The aim is to find the share of W replaced by Au for which W (bcc) has a volume per atom of 17.2 Å³, to within 0.1 Å³. Calculations with MACE-MPA-0, carried out in MACE, serve this purpose. For this purpose, computations are limited to the values 0, 25, 50, 75 and 100 %.

The starting point is 0 %, which gives 16.0 Å³. Because the initial run employed an extreme setting and its result fell short of the target, the search can continue in one direction only. The setting 25 % is taken next and yields 16.7 Å³. A straight line through the last two runs reaches the target at about 43 %. The nearest available setting is 50 %, which gives 16.9 Å³. The last run approached the target but did not reach it. Continuing in the same direction, a calculation at 100 % returns 18.2 Å³. The target lies between the results at 50 % and 100 %. The next run is therefore made at 75 %, between these two settings, and gives 17.2 Å³. With this result the target of 17.2 Å³ is met within the tolerance, and the search is complete.